## Finding the pressure that sets the density of MnFe2Co4Ni5 (Pmmm)

The task is to find the pressure at which MnFe2Co4Ni5 (Pmmm) has a density of 9.601 g/cm³, within 0.020 g/cm³. Each trial is a PBEsol calculation in VASP. It should be borne in mind that the computations are limited to 0, 4, 8 and 12 GPa.

Starting at 0 GPa, the result is 9.122 g/cm³. Our value is too low at this stage. Since pressure raises the density, the next setting to try is 8 GPa, and it gives 9.464 g/cm³. Drawing a straight line through the two most recent results, we expect the target near 11.2 GPa. We therefore run at 12 GPa, the closest setting to hand, and obtain 9.611 g/cm³. That result is close enough to the target of 9.601 g/cm³, and the search ends after three runs.